The strain along [001] under uniaxial stress is sought at which the effective hole mass of Al2SiO5 (P-1) comes to 2.462 mₑ, within 0.010 mₑ. The effective hole mass is calculated with r2SCAN in VASP 6.6.1. Given: calculations can be carried out at -3, -1.5, 0, +1.5 and +3 % and at no intermediate or further setting.

The first run is at 0 % and gives 2.407 mₑ. Below the target, with no direction known from a single run. Run 2, at −1.5 %: 2.469 mₑ.

This is close enough to the target, and the search ends here after two runs. Exact value 2.462 mₑ: at about −1.33 %, by interpolation between runs.